Tuning the minimum optical phonon frequency of CaF2 (fluorite) by pressure

At which pressure does the minimum optical phonon frequency of CaF2 (fluorite) equal 306.4 cm⁻¹, within 5.0 cm⁻¹? The question is answered by PBEsol calculations in VASP. Results may be obtained at 0, 4, 8 and 16 GPa, but not at intermediate or other settings.

A first calculation at 0 GPa gives a value of 254.1 cm⁻¹. The value from the first run was too low, and that run already used an extreme setting. So the search can only go one way. 4 GPa comes next and gives 283.1 cm⁻¹.

The straight line through the two most recent points crosses the target at about 7.2 GPa. A run at 8 GPa, the nearest available setting, gives 308.0 cm⁻¹. The target of 306.4 cm⁻¹ is reached at 8 GPa, with a value of 308.0 cm⁻¹. This completes the search after three runs.

A complete list of the runs, in the order in which they were made, is given in the table below.

| pressure (GPa) | min. optical phonon at Γ (cm⁻¹) |
|---|---|
| 0 | 254.1 |
| 4 | 283.1 |
| 8 | 308.0 |